## Finding the strain along [001] under uniaxial stress that gives Al2CoAg (P4/mmm) a chosen minimum optical phonon frequency

The question here is at which strain along [001] under uniaxial stress the minimum optical phonon frequency of Al2CoAg (P4/mmm) reaches 92.88 cm⁻¹, to within 0.40 cm⁻¹. We answer it with PBEsol calculations in the unnamed code. The available settings are -1, 0, +1 and +2 %. Any answer therefore has to be one of these values.

To start, we try 0 %, which gives 90.05 cm⁻¹. The value is too low so far. Since one result says nothing about the direction, we try a second setting, -1 %, and obtain 93.12 cm⁻¹. This meets the target: at -1 %, the value is 93.12 cm⁻¹. The search took two runs.